The ionisation energy of 9 sheets that contain chlorine is calculated one by one with r2SCAN+D3(BJ) (GPAW 26.7.0) until one reaches 8.6 eV within 0.1 eV.

Candidates with their mean nearest-neighbour distance, as calculated before:

```
candidate                  form  mean nearest-neighbour distance (Å)
CaCdCl4            single layer                                 2.66
GaTeCl                 2 layers                                 2.34
TiCl3                  2 layers                                 2.42
ZnCl2              single layer                                 2.45
MgCl2                  2 layers                                 2.50
CaZnCl4            single layer                                 2.52
YCl3                   2 layers                                 2.64
BeCl2              single layer                                 2.26
CdCl2      parallel, Cl over Cl                                 2.64
```

Guide for the search: in earlier results for sheets that contain chlorine, ionisation energy mostly rises with mean nearest-neighbour distance, a larger mean nearest-neighbour distance going with a higher ionisation energy.

1. Began with ZnCl2, which gives 8.2 eV.
2. Below target, so larger mean nearest-neighbour distance next: MgCl2, mean nearest-neighbour distance 2.50 Å, gives 8.6 eV.

This is the crystal sought. Search closed.